Calculations with PBE in GPAW are used to find out at which biaxial strain in the (010) plane the maximum atomic spin moment of Co4NiPtRu2 (P2/m) equals 1.63 μB, to within 0.01 μB. Calculations are possible at -3, -1.5, 0, +1.5 and +3 %. Settings in between these values are not covered.

At +1.5 %, the first calculation gives 1.86 μB. The value is too high. Since one run alone does not tell which direction lowers it, a second run follows at +3 %, giving 1.92 μB. A linear estimate from the last two results places the target near −4.3 %. The next run is therefore at −3 %, the closest setting available, and it gives 1.64 μB. This result is within the tolerance, so the search ends here.